ScInO3 (C2/m): setting the lattice parameter b by pressure

The goal is the pressure at which ScInO3 (C2/m) has a lattice parameter b of 3.1762 Å, to within 0.0060 Å. Runs use PBEsol in SIESTA. Settings available for runs: 0, 2.5, 5 and 10 GPa. Intermediate values are not covered.

At 0 GPa, the calculation gives 3.2245 Å. The value so far is too high. Since pressure usually shortens the lattice parameters, the next setting is 5 GPa, which gives 3.1936 Å. A straight line through the two latest runs hits the target near 7.8 GPa, so the next run is at 10 GPa. It gives 3.1648 Å. No setting reaches the target. 5 GPa and 10 GPa are neighbouring settings whose results bracket 3.1762 Å, but neither lies within the tolerance. The closer one is 10 GPa, with 3.1648 Å. A straight line between the two results reaches the target at about 8.0 GPa.